For ZrPbSeO2 (P4/mmm), the question was at which pressure its minimum direct gap would equal 0.960 eV, within 0.009 eV. It was answered with TPSS calculations run in VASP. The structures used here had first been relaxed with PBEsol. The calculations could be set up only at the following settings: 0, 2.5, 5, 7.5 and 10 GPa.

A first run was made at 2.5 GPa, giving 1.099 eV. The value was above the target. With only one run the direction was unknown, so a second run followed at 0 GPa, giving 1.148 eV. A linear estimate from the last two runs put the target at about 9.6 GPa, so the next run was at 10 GPa, the closest setting available. It gave 0.958 eV. This met the target within the tolerance. In all, three runs were made.

The table below lists all runs described above, in the order in which they were made.

```
pressure (GPa),minimum direct gap (eV)
2.5,1.099
0,1.148
10,0.958
```